The aim was to find the biaxial strain in the (111) plane at which the in-plane stress of Mg3P2 (Pn-3m) reached 0.9 GPa, within 0.2 GPa. Calculations with PBE in SIESTA 5.4.2 were used. Runs were possible only at -1.5, -0.75, +0.75 and +1.5 %.

At −1.5 %, the first run gave −1.8 GPa.

It is known that more stretching needs more tensile stress. Because the current value was too low, −0.75 % was chosen next. It gave −0.9 GPa.

A straight line through the two latest runs gave about +0.75 % for the target, so the next run was at +0.75 %, the closest available. It gave 0.9 GPa.

The tolerance was met at this point, and the search for 0.9 GPa was complete.

For reference, each run is listed below in order of execution.

```
strain (%)  in-plane stress (GPa)
−1.5                         −1.8
−0.75                        −0.9
0.75                          0.9
```